## Selecting a crystal from crystals that contain silicon by its Young's modulus

The aim is to find which of 9 crystals that contain silicon has a Young's modulus of 103.7 GPa, within 10.0 GPa. The Young's modulus is calculated for one candidate at a time, with MACE-MPA-0 in MACE. The candidates are listed below together with their volume per atom. Each value is taken from earlier calculations.

| candidate | volume per atom (Å³) |
|---|---|
| Co3IrSi4 (R3) | 11.47 |
| MnCdCoSi (P4mm) | 13.71 |
| Ni7Si4 (P-6m2) | 11.59 |
| CoPtIr2Si4 (Pm) | 14.05 |
| SiGe3Sn6 (R3m) | 30.08 |
| TiWSi2 (P-6m2) | 14.65 |
| Si2Ge3Pb (C222_1) | 24.57 |
| W2Mo2Si5Ge3 (Amm2) | 14.21 |
| Ti3Co3SiGe2 (P-62c) | 13.54 |

Earlier results for crystals that contain silicon point to a relation between volume per atom and Young's modulus. A larger volume per atom mostly comes with a lower Young's modulus. The search is guided by this relation.

The search starts with SiGe3Sn6, which gives 42.5 GPa.

Being below the target, this calls for a candidate with a smaller volume per atom. Si2Ge3Pb, at 24.57 Å³, gives 62.0 GPa.

A straight line through the last two results puts the target at a volume per atom of about 12.79 Å³. Of the crystals left, Ti3Co3SiGe2 comes nearest (13.54 Å³) and gives 194.3 GPa.

The result is above the target. The next candidate, TiWSi2, has a larger volume per atom of 14.65 Å³ and gives 104.9 GPa.

With this result, the target of 103.7 GPa is met within the tolerance. The crystal sought has thus been found.